**Finding the biaxial strain in the (0001) plane that gives MoN (P6_3/mmc) a target strain normal to the plane**

This search looks for the biaxial strain in the (0001) plane that brings the strain normal to the plane of MoN (P6_3/mmc) to -0.99 % within 0.10 %, using SIESTA 5.4.2 with revPBE. The settings available for a run are -2, -1, +1 and +2 %, and nothing in between.

To begin, we calculate at +1 %. The result is -0.49 %. Running +2 % next gives -1.00 %. This setting was chosen because the value was too high and a crystal that is stretched in a plane usually gets thinner across it. That meets the target: at +2 %, the value is -1.00 %. The search took two runs.